**Determination of the biaxial strain in the (0001) plane required for a target band gap in GaS (R-3m)**

The band gap of GaS (R-3m) was calculated with CP2K at the LDA level for several values of the biaxial strain in the (0001) plane, until a value of 1.50 eV was reached within 0.02 eV. The search is limited to the values -2.4, -1.2, 0, +1.2 and +2.4 %, at which calculations can be performed.

The search was started at +2.4 %, where 0.80 eV was found. The first run was performed at an end of the range of settings and fell short of the target. The remaining candidates therefore lay on one side only, and the calculation was repeated with +1.2 %, giving 1.09 eV. From a straight line through the two most recent points, the target is expected at about -0.5 %. The run at 0 %, the nearest available setting, yielded 1.40 eV. A further step in the same direction was taken to -1.2 %, because the previous one had fallen short. This gave 1.47 eV. Since the previous change was insufficient though correct in direction, the next run was made further on, at -2.4 %, yielding 1.51 eV. With this value, the target is reproduced within the tolerance, and the search was terminated.